Finding the share of Te replaced by S at which WMoTe4 (single layer) reaches the wanted mean nearest-neighbour distance

Using PBE in Quantum ESPRESSO 7.5, we search for the share of Te replaced by S at which the mean nearest-neighbour distance of WMoTe4 (single layer) equals 2.521 Å within 0.020 Å. The available settings are limited to 0, 25, 50, 75 and 100 %.

Starting at 100 % gives 2.414 Å.
Since the first run, at an extreme setting, came out too low, settings on only one side are left. Next: 75 %, giving 2.462 Å.
A straight line through the last two runs reaches the target at about 44 %. The nearest available setting, 50 %, gives 2.517 Å.
That lies within tolerance of the target of 2.521 Å. The search ends after three runs.